The thickness of a film with (10-11) faces required for the surface energy of Hf2CN4 (P-3m1) to reach 1.182 J/m², within a tolerance of 0.004 J/m², is located by a series of r2SCAN+D3(BJ)-ATM runs in the unnamed code. The accessible settings were limited to 5.7, 8.5, 11.3 and 14.2 Å, and no intermediate values were considered.

At 8.5 Å, a value of 1.139 J/m² is obtained.

Since the value is too low and its dependence on the setting is not yet known, a run at 11.3 Å is added, giving 1.170 J/m².

Since the target has not yet been reached, the setting is moved further in the same direction to 14.2 Å, where 1.181 J/m² is obtained.

This result is within the tolerance, so the search was concluded.